For Pd4SiGe (Pmmn), the pressure is sought at which the lattice parameter c equals 7.239 Å to within 0.001 Å. The lattice parameter c is calculated with PBE using CP2K. It should be recorded that runs were possible at 0, 2, 4 and 6 GPa and at no other settings.

The initial run at 0 GPa returned 7.243 Å.

It is known that pressure usually shortens the lattice parameters. As the present value is too high, the search moved to 4 GPa, which gave 7.238 Å.

This result falls within the accepted tolerance around the target of 7.239 Å. No further setting was tested.

Interpolating between the runs, exactly 7.239 Å would be reached at about 3.20 GPa.